The question was which pressure brings the volume per atom of AlBP2 (C2/m) to 14.3 Å³, give or take 0.1 Å³. I answered it with rev-vdW-DF2 runs in VASP. We can only run it at 0, 2, 4 and 8 GPa.

I started at 4 GPa. That gave 14.1 Å³. So far the value is too low. Since pressure lowers the volume per atom, the next setting should be 0 GPa. It gives 14.6 Å³. From the last two runs, a linear estimate gives roughly 2.4 GPa. So I ran 2 GPa, the nearest setting. That gave 14.3 Å³. This lies within the tolerance of the target. The search took three runs.